## Searching among crystals of three elements for a target volume per atom

Among 13 crystals of three elements, the aim is to find one with a volume per atom of 14.3 Å³, within 0.8 Å³, calculating one candidate at a time with MACE-MPA-0 in MACE 0.3.16. The mean atomic mass is already known for every candidate and is listed below.

```
candidate	structure	mean atomic mass (u)
In5SbAs4	R3m	99.6
In2NiCu	P2/m	88.0
GaIn4Sb5	R3m	113.8
TaIr2Mo	P4/mmm	165.3
AlCuS2	I-42d	38.7
ZrCoBi	half-Heusler	119.7
Zr2CN	P4/nmm	52.1
Nb5VN6	P-6	50.0
MgAl2O4	spinel	20.3
TaNb2Ge6	C222	89.2
ZnSnSb2	R3m	106.9
YInN2	I4_1/amd	57.9
CoNiRu	P3m1	72.9
```

Among crystals of three elements, a higher mean atomic mass has mostly gone with a larger volume per atom in earlier results, and the choice of candidates follows this. For Zr2CN, the first candidate, the volume per atom comes out as 12.7 Å³. Too low a result points to a higher mean atomic mass, and YInN2, at 57.9 u, is calculated next, yielding 13.9 Å³. Since the result is close enough to the target of 14.3 Å³, this is the crystal sought, found after two runs.